# Screening films with (111) faces for a target surface energy

Among 9 films with (111) faces, which reaches a surface energy of 0.567 J/m² to within 0.080 J/m²? UPET 0.3.1 calculations with PET-MAD-S 1.6, one candidate at a time, will tell.

Earlier calculations give the following mean nearest-neighbour distances for the candidates.

| candidate | crystal structure | film | mean nearest-neighbour distance (Å) |
|---|---|---|---|
| Al3Ag(111) | Cu3Au type | 9.4 Å | 2.82 |
| Cu3Au(111) | Cu3Au type | 6.5 Å | 2.58 |
| HfIr3(111) | Cu3Au type | 9.1 Å | 2.71 |
| ZnAg3(111) | Cu3Au type | 11.5 Å | 2.83 |
| FeIr3(111) | Cu3Au type | 8.7 Å | 2.53 |
| Ac3La(111) | Cu3Au type | 9.4 Å | 3.83 |
| LuGa3(111) | Cu3Au type | 7.2 Å | 2.85 |
| AgPt3(111) | Cu3Au type | 9.1 Å | 2.77 |
| In2Au(111) | antifluorite | 11.6 Å | 2.83 |

In earlier results for films with (111) faces, mean nearest-neighbour distances and surface energies mostly move in opposite directions: a larger mean nearest-neighbour distance, a lower surface energy. The selection follows this trend. The calculation for LuGa3(111), the first candidate, yields 1.126 J/m². The result is above the target. We move to a larger mean nearest-neighbour distance and take Ac3La(111) (3.83 Å), which gives 0.622 J/m². This crystal is the one sought, and the search ends here.